Target: ionisation energy of 6.29 eV (tolerance 0.10 eV). Candidates: 12 films that contain nitrogen. Method: PBEsol, GPAW, one candidate per run. The mean nearest-neighbour distance of each candidate is known from earlier calculations:

| candidate | crystal structure | film | mean nearest-neighbour distance (Å) |
|---|---|---|---|
| ZnSiN2(11-20) | R3m | 9.2 Å | 1.7635 |
| Sc3InN4(100) | I4/mmm | 4.5 Å | 2.1514 |
| TaNO(010) | P2_1/c | 7.5 Å | 1.9655 |
| Ge2SiN4(010) | P2_1/m | 6.1 Å | 1.7368 |
| AlBN2(11-20) | P3m1 | 5.7 Å | 1.5481 |
| InN(11-20) | wurtzite | 7.1 Å | 2.0957 |
| ScInN2(001) | I4_1/amd | 6.8 Å | 2.2011 |
| ScN(110) | rock salt | 6.3 Å | 2.0668 |
| BN(110) | zinc blende | 3.8 Å | 1.4823 |
| ZnGeN2(010) | P2_1/c | 9.6 Å | 1.8705 |
| Sc2InN3(110) | I4/mmm | 6.8 Å | 2.1995 |
| GeSnN2(010) | Ima2 | 11.5 Å | 1.9296 |

Earlier results for films that contain nitrogen show that those with a larger mean nearest-neighbour distance mostly have a lower ionisation energy. This guides the choice of candidates.

ZnSiN2(11-20) is calculated first. Result: 5.46 eV. Below target. A candidate with a smaller mean nearest-neighbour distance is taken: AlBN2(11-20), mean nearest-neighbour distance = 1.5481 Å, giving 5.13 eV. The result for AlBN2(11-20) moved away from the target, contrary to the rule of thumb. Mean nearest-neighbour distance is therefore not the only factor. Since the value is below the target, BN(110) is chosen for its smaller mean nearest-neighbour distance (1.4823 Å). Result: 6.28 eV. This is the crystal being searched for, and the search ends.